Which of 11 films with (010) faces has an ionisation energy of 4.575 eV, within 0.080 eV? The ionisation energy is calculated with PBEsol in VASP, one candidate at a time.

For each candidate, the band gap is known from earlier calculations:

\begin{tabular}{lrrr}
\hline
candidate & crystal structure & film & band gap (eV) \\
\hline
Si2CSO(010) & Cc & 6.2 Å & 3.6 \\
GeSnTeSe(010) & R3m & 6.3 Å & 0.3 \\
VTlO3(010) & Pbcm & 5.5 Å & 3.1 \\
GeSnS2(010) & Cm & 7.8 Å & 0.8 \\
Li5AlO4(010) & Pmmn & 12.8 Å & 3.3 \\
YScInN3(010) & Imm2 & 9.4 Å & 1.2 \\
AlGaInSb3(010) & Cm & 13.3 Å & 0.6 \\
Hg5Te4Se(010) & Cm & 6.8 Å & 0.7 \\
Hf3Sn3Se4O8(010) & – & 7 Å, Se at the surface & 0.5 \\
Ca2Si2As3Br3(010) & Cm & 4.1 Å & 1.6 \\
Mg3ZnCd2Te6(010) & Cm & 13.6 Å & 1.8 \\
\hline
\end{tabular}

Within films with (010) faces, earlier results link a larger band gap to a higher ionisation energy in most cases. Candidates are chosen with this in mind.

First, Hg5Te4Se(010) is calculated. Its ionisation energy is 4.970 eV. Above target, so the search moves to GeSnTeSe(010), with a smaller band gap (0.3 eV), and obtains 4.536 eV. This value matches the target of 4.575 eV within the tolerance, so the search ends with this crystal.